In this example, the strain along [11-20] under uniaxial stress is sought at which the density of Ru (hcp) reaches 12.29 g/cm³, within 0.01 g/cm³. The question is answered by calculations with r2SCAN in GPAW 26.7.0. Runs are restricted to a fixed set of settings, namely -1.5, -0.75, 0, +0.75 and +1.5 %.

To begin with, a calculation is made at -1.5 %. It gives 12.49 g/cm³. The result obtained so far is too high. This can be corrected by using the fact that stretching a crystal usually lowers its density. On that basis -0.75 % is chosen, giving 12.44 g/cm³. The next setting is found with a straight line through the last two runs, which meets the target at about +1.50 %. At +1.5 %, the nearest setting available, a value of 12.29 g/cm³ is obtained. The difference from the target, 12.29 g/cm³, is now within the tolerance, so the search can be ended.